For ScAlO3 (R3c), the strain along [1-100] under uniaxial stress is varied until the band gap comes to 5.322 eV within 0.007 eV. Runs use VASP 6.6.1 with r2SCAN. Calculations can be run at -1, 0, +1 and +2 % and at no other settings.

Starting at 0 %, the result is 5.284 eV. The value is too low. With only one run the direction is unknown, so the next run probes +2 % and gives 5.185 eV. The linear estimate from the last two runs is about -0.8 %. The next run uses the nearest available setting, -1 %, and gives 5.317 eV. That is close enough to 5.322 eV, and no further runs are made.